Finding a crystal with a chosen minimum direct gap among crystals of space group C2/c

Which of 10 crystals of space group C2/c had a minimum direct gap of 1.8 eV, within 0.1 eV? To find out, we calculated the minimum direct gap of one candidate at a time, using SCAN in VASP. We did not relax the structures in this step. They had already been relaxed with r2SCAN. We already had the mean atomic mass of all candidates, as shown in the table below.

```
candidate  mean atomic mass (u)
NaSbO2                       44
CdSi2SnO6                    38
ZnSi2SnO6                    34
MgSi2SnO6                    30
Ta2O5                        63
Hf2N2O                       80
Al2Ge2O7                     28
Cu2PbO2                      73
KSbS2                        56
Al2SiO5                      20
```

Among crystals of space group C2/c, a higher mean atomic mass had mostly gone together with a smaller minimum direct gap in earlier results. This pattern helped us decide which candidate to try. As the first candidate we took ZnSi2SnO6. The result was 3.7 eV. The result was above the target. We therefore picked KSbS2, with a higher mean atomic mass of 56 u, and got 1.8 eV. This crystal met the target of 1.8 eV within the tolerance, so we stopped.